Goal: find the share of Ge replaced by Si at which the lattice parameter a of Ge (diamond) reaches 5.71 Å, within 0.01 Å. Calculations with MACE-MPA-0 in MACE 0.3.16 answer this. Runs are possible only at 0, 25, 62.5, 87.5 and 100 %.

First run at 87.5 % gives 5.50 Å. Too low. With one point the direction is unknown, so the next run is at 62.5 %, giving 5.55 Å. Moving further in the same direction, to 0 %, gives 5.72 Å. The search ends with this run, as the result lies within the tolerance.